### Finding the pressure that gives AlGa2N3 (P3m1) a chosen band gap

Which pressure gives AlGa2N3 (P3m1) a band gap of 2.579 eV, within 0.020 eV? Calculations with PBE, carried out in Quantum ESPRESSO, settle this. Calculations are available only at 0, 3, 6 and 12 GPa.

The first setting tried is 0 GPa. It gives 2.201 eV. The first run used an extreme setting, and its value was too low. Only settings on one side therefore remain. The next run uses 6 GPa. It gives 2.399 eV.

Fitting a straight line through the last two runs suggests about 11.5 GPa. At 12 GPa, the nearest available setting, the value is 2.573 eV. The run at 12 GPa meets the target with a value of 2.573 eV. This required three runs in total.

The table below lists all runs described above. They appear in the order in which they were made.

| pressure (GPa) | band gap (eV) |
|---|---|
| 0 | 2.201 |
| 6 | 2.399 |
| 12 | 2.573 |